# Screening crystals of four elements by Debye temperature

Which of 14 crystals of four elements has a Debye temperature of 483.31 K, within 20.00 K? The Debye temperature is calculated for one candidate at a time with PET-OMat-S in UPET 0.3.1. The following table gives the mean nearest-neighbour distance of the candidates, taken from earlier calculations.

| candidate | structure | mean nearest-neighbour distance (Å) |
|---|---|---|
| Nb4BP2N | P-6m2 | 2.34 |
| NiPd2PtSi2 | P3m1 | 2.42 |
| ZrTiSiGe | Pmmm | 2.70 |
| Ga2In4Sb3As3 | P-4m2 | 2.67 |
| TiNbPC | R3m | 2.29 |
| Hf2TiVO8 | C2/m | 1.99 |
| Li3Co2NiO6 | C2/m | 1.96 |
| Cs2NaInF6 | Fm-3m | 2.37 |
| ZnCd5Se4S2 | P3m1 | 2.59 |
| YZnFeO4 | R3m | 2.03 |
| Nb2W2CN | P4mm | 2.14 |
| B3SbAsP | Imm2 | 2.08 |
| FeNiCu5Pt | Amm2 | 2.55 |
| Zr3HfAl4N8 | P-3m1 | 2.14 |

For crystals of four elements, earlier results give a useful rule: when the mean nearest-neighbour distance is larger, the Debye temperature is mostly lower. The choice below follows this rule.

Starting with Li3Co2NiO6, we obtain 589.03 K. The value exceeds the target, so a crystal with a larger mean nearest-neighbour distance comes next. For Nb2W2CN, with 2.14 Å, the result is 475.95 K. This result is within the tolerance, so this is the crystal being sought.